### Search for the biaxial strain in the (001) plane that yields a target mean nearest-neighbour distance in Al4Ni3Pt (P4/mmm)

This search addresses the biaxial strain in the (001) plane at which Al4Ni3Pt (P4/mmm) attains a mean nearest-neighbour distance of 2.5324 Å (tolerance 0.0005 Å), using MACE at the MACE-MPA-0 level. The search was confined to the discrete settings 0, +0.8, +1.6 and +2.4 %.

An initial run at +0.8 % yields 2.5248 Å.

The value obtained so far was too low. Since stretching a crystal usually moves its atoms apart, the search was moved to +2.4 %, where 2.5322 Å was obtained.

The result falls within the tolerance, and the search was terminated at this point.